Calculations with PBEsol in VASP 6.6.1 serve to locate the share of Y replaced by Sc at which YSb (rock salt) reaches an entropy at 298 K of 38.82 J/(K·mol of atoms), within 0.20 J/(K·mol of atoms). The available settings were limited to 0, 25, 50, 75 and 100 %.

Starting at 75 %, the calculation gives 36.40 J/(K·mol of atoms). The result lies below the target. To find out which way to move, the next run is made at 100 %, which gives 35.06 J/(K·mol of atoms). Drawing a straight line through the last two results puts the target at about 30 %. Of the available settings, 25 % is nearest, and it gives 38.31 J/(K·mol of atoms).

Further along in the same direction, the run at 0 % gives 38.93 J/(K·mol of atoms). Here the target of 38.82 J/(K·mol of atoms) is met within the tolerance, after four runs in total. Interpolation between the runs puts the setting for exactly 38.82 J/(K·mol of atoms) at about 4.4 %.